# Screening of crystals that contain arsenic by band gap

To identify which of 12 crystals that contain arsenic had a band gap of 1.260 eV within 0.050 eV, the candidates were calculated individually with LDA in GPAW. For all candidates, the mean atomic mass was available beforehand. The values are listed below.

\begin{tabular}{lrr}
\hline
candidate & structure & mean atomic mass (u) \\
\hline
Al2In10Sb10AsP & P1 & 105 \\
AlGaSbAs & Pm & 73 \\
Al3Sb2As & Imm2 & 67 \\
WAs2O7 & P2\_1/c & 45 \\
TaAs2 & C2/m & 110 \\
AlIn3As4 & I-42m & 84 \\
Al3InAsP3 & Pmm2 & 45 \\
ScCuAs2 & P4/nmm & 65 \\
Al2InSb2As & Cm & 81 \\
Al2InBAs4 & Pm & 60 \\
AlGa2InSb2As2 & Cm & 84 \\
Al3As2P & P3m1 & 44 \\
\hline
\end{tabular}

Earlier work on crystals that contain arsenic had shown a general tendency for a higher mean atomic mass to accompany a smaller band gap, and the search followed this tendency.

1. Starting with AlGaSbAs, the calculation gave 0.000 eV.
2. To raise the result, a candidate with a lower mean atomic mass was selected, namely Al3As2P (44 u). It gave 1.245 eV.

This result identified the crystal that had been sought, after two runs.